Formation energy across a set of crystals that contain ytterbium

Using PBEsol in VASP 6.6.1, the formation energy of 11 crystals that contain ytterbium is calculated one candidate at a time until one lies within 0.1000 eV/atom of -1.8245 eV/atom.

Values of the volume per atom for all candidates were available from earlier calculations and are collected below.

\begin{tabular}{lrr}
\hline
candidate & structure & volume per atom (Å³) \\
\hline
YbPd2Pb2 & I4/mmm & 24.2 \\
YbAl2Sb2 & P-3m1 & 24.9 \\
YbZrWO6 & P4mm & 13.5 \\
YbSiCO & P3m1 & 14.9 \\
YbZrS2F2 & P4mm & 14.3 \\
SrYbMg4Sb4 & P2/m & 28.6 \\
YbMn2BiSb & P3m1 & 24.5 \\
YbHfWO6 & P4mm & 13.3 \\
YbMg2 & P6\_3/mmc & 27.2 \\
YbSi & Cmcm & 22.3 \\
NaYbS2 & R-3m & 21.3 \\
\hline
\end{tabular}

Earlier results for crystals that contain ytterbium show that those with a larger volume per atom mostly have a higher formation energy. This trend guides the choice of candidates.

A first calculation for YbMg2 gives -0.0889 eV/atom. The result exceeds the target. The next candidate therefore has a smaller volume per atom: NaYbS2 (21.3 Å³), which gives -1.8940 eV/atom. This result lies within the tolerance, so this crystal is the one looked for.